At which share of S replaced by Se does the mean nearest-neighbour distance of Cu2ZnSnS4 (I-4) come to 2.331 Å, within 0.006 Å? We answer this with PBEsol calculations in VASP. Calculations can be run at 0, 25, 50, 75 and 100 % and at no other settings.

At 25 %, the first run gives 2.315 Å.

Too low. One point gives no direction, so the second run is at 0 %, giving 2.302 Å.

The last two runs, joined by a straight line, point to about 56 %. The nearest setting available is 50 %, which gives 2.329 Å.

The target, 2.331 Å, is met within tolerance. Search complete.

Summary of all runs so far, in the order they were made:

```
share replaced (%)  mean nearest-neighbour distance (Å)
25                                                2.315
0                                                 2.302
50                                                2.329
```